For Y3Si6N11 (P4bm), we look for the strain along [001] under uniaxial stress at which the mean nearest-neighbour distance equals 1.8176 Å within a tolerance of 0.0005 Å. The answer is found by running PBE calculations in VASP 6.6.1 at several settings. Because runs are possible only at -2, -1, 0, +1 and +2 %, any setting outside this list lies beyond what the data set can address.

A first calculation at +2 % returns 1.8263 Å.

The value so far was too high, and since stretching a crystal usually moves its atoms apart, the search moved to +1 %, which gave 1.8240 Å.

A linear estimate from the last two runs places the target near -1.8 %, so the next run is made at the nearest available setting, -2 %. It yields 1.8173 Å.

With this the search was complete, since the result is within the tolerance.

The following table records each of the runs described above, kept in the order in which they were made.

| strain (%) | mean nearest-neighbour distance (Å) |
|---|---|
| 2 | 1.8263 |
| 1 | 1.8240 |
| -2 | 1.8173 |